A target volume per atom of 33.622 Å³ for PbTe (rock salt), within 0.010 Å³, is approached by varying the strain along [110] under uniaxial stress, with each run computed using PBEsol in VASP 6.6.1. Only the settings 0, +0.75, +1.5 and +2.25 % were accessible to the calculations.

The search is started at +0.75 %, where 33.533 Å³ is obtained. The current value was too low. Given that stretching a crystal usually gives it more volume, a run at +1.5 % was carried out, and 33.621 Å³ was found. The tolerance is therefore satisfied, and the search was completed after two runs.